# Screening crystals that contain indium for a specified effective hole mass

Calculations with PBEsol in VASP were used to find, among 8 crystals that contain indium, one whose effective hole mass is 2.39 mₑ, within 0.06 mₑ. One candidate was calculated at a time.

Earlier calculations have already provided the minimum direct gap of every candidate. These values are listed here:

```
candidate	structure	minimum direct gap (eV)
K2LiInCl6	P4/mmm	1.66
GaIn6P7	R3m	0.45
NbInSi2O8	I-4m2	3.20
Sc3Al2InN6	Amm2	1.41
CaInAsO	P6_3mc	0.75
Y3AlInN5	R3m	1.37
Al2GaInP4	P-42m	1.53
LaScIn2O6	P-6m2	1.47
```

Earlier results for crystals that contain indium show that those with a larger minimum direct gap mostly have a larger effective hole mass, and this was used to guide the choice of candidates. The search was started with K2LiInCl6, which gave 1.61 mₑ. Too low a result was obtained, and the next candidate, NbInSi2O8, was picked for its larger minimum direct gap of 3.20 eV. Its result is 2.42 mₑ. This agrees with the target of 2.39 mₑ within the tolerance, and the search was concluded with this crystal. In total, two runs were made.